In this exercise we ask at which shear strain between [11-20] and [1-100] the mean nearest-neighbour distance of KNbO3 (R3m) reaches 2.0507 Å, within 0.0006 Å. We answer the question with r2SCANh calculations in VASP 6.6.1. You are limited to the settings 0, +1.5, +3 and +4.5 %, and no runs can be made at values in between.

We begin with a run at +4.5 %, which gives 2.0476 Å. Run one took an extreme setting and fell short. Settings on one side are all that is left. Trying +1.5 % gives 2.0547 Å. A straight line through the last two runs reaches the target at about +3.2 %. The nearest available setting is +3 %, and it gives 2.0508 Å. That is close enough to the target of 2.0507 Å, and the search stops after three runs.

For reference, all of these runs are collected in the following table in the order they were made.

| strain (%) | mean nearest-neighbour distance (Å) |
|---|---|
| 4.5 | 2.0476 |
| 1.5 | 2.0547 |
| 3 | 2.0508 |